### Matching a target lattice parameter a in Si3GeC2 (P3m1) through the pressure

To find the pressure at which the lattice parameter a of Si3GeC2 (P3m1) comes to 3.163 Å (within 0.006 Å), I ran PBEsol calculations in Quantum ESPRESSO 7.5. Runs were only possible at 0, 2, 4 and 8 GPa, so the answer is limited to those points.

Starting at 4 GPa, the result is 3.151 Å. So far the result is too low, and pressure usually shortens the lattice parameters. That points to 2 GPa, and running it gave 3.166 Å. With that, the target is met within tolerance and no further runs are needed.